I look for the volume per atom at which the pressure of PbS (zinc blende) comes to −2.3 GPa, within 0.1 GPa, using r2SCAN in the unnamed plane-wave code. The available settings are 33.811, 34.525, 34.89, 35.244, 35.963, 36.683, 37.048, 38.126 and 38.481 Å³, and I have no runs between them.

The run at 36.683 Å³ comes first and gives −0.7 GPa.

The last result was too high. Since a smaller volume means a higher pressure, the target lies toward 38.481 Å³, and that run gave −2.3 GPa.

This is within the tolerance, so I stopped after two runs.